This search asks which strain along [1-100] under uniaxial stress gives MgSiO3 (R3c) a band gap of 4.936 eV, within 0.006 eV. The calculations are done with revPBE in VASP. Runs can be done at -2.4, -1.6, -0.8 and 0 %, but not at any setting in between or beyond.

The search begins at -2.4 %, with a result of 5.000 eV. The first run used the setting at one end of the range, and its value came out too high. That leaves only settings on one side, so the next run uses -0.8 %. It gives 4.938 eV. This result is close enough, so no further runs are needed.